We search 12 crystals of space group I4_1/amd for a maximum zone-centre phonon frequency without LO shift of 275 cm⁻¹, within 20 cm⁻¹, calculating one candidate after another with PBEsol as implemented in the unnamed code.

From earlier calculations, we have the following values of mean nearest-neighbour distance for the candidates.

\begin{tabular}{lr}
\hline
candidate & mean nearest-neighbour distance (Å) \\
\hline
Li2ZnO4 & 1.885 \\
ThGa2 & 2.689 \\
HfO2 & 2.055 \\
LaGe2 & 2.759 \\
SnO2 & 2.063 \\
BaCu2O2 & 1.974 \\
ZrO2 & 2.065 \\
SrSi2 & 2.599 \\
NbBO4 & 1.564 \\
Co3Ni2Pt & 2.470 \\
LuAgS2 & 2.655 \\
ThO2 & 2.290 \\
\hline
\end{tabular}

Earlier results for crystals of space group I4_1/amd show that those with a larger mean nearest-neighbour distance mostly have a lower maximum zone-centre phonon frequency without LO shift, which helps guide the choice here.

We begin with BaCu2O2, whose maximum zone-centre phonon frequency without LO shift comes out as 610 cm⁻¹. With the result above the target, we try SrSi2, whose mean nearest-neighbour distance of 2.599 Å is larger. Its result is 436 cm⁻¹. The last result is too high, which points to a crystal with a larger mean nearest-neighbour distance. For LaGe2, with 2.759 Å, we get 219 cm⁻¹. A straight line through the last two results puts the target at a mean nearest-neighbour distance of about 2.718 Å. Of the remaining candidates, ThGa2 (2.689 Å) comes closest, and it gives 269 cm⁻¹. That settles it: this is the crystal the search set out to find.